Mean nearest-neighbour distance of ZnSe (P6_3mc) as a function of strain along [11-20] under uniaxial stress

This section determines the strain along [11-20] under uniaxial stress at which ZnSe (P6_3mc) has a mean nearest-neighbour distance of 2.4313 Å, within 0.0006 Å, using PBEsol in the unnamed code. Runs are restricted to -2.4, -1.6, -0.8 and 0 %, and no intermediate settings can be computed.

A first run at 0 % results in 2.4389 Å. Because stretching a crystal usually moves its atoms apart, a value that is too high calls for a move toward −0.8 %. The run there gives 2.4347 Å. According to a straight line through the last two runs, about −1.45 % should meet the target. The run at −1.6 %, the closest setting, gives 2.4311 Å. The target of 2.4313 Å is met within the tolerance, and no further runs are needed.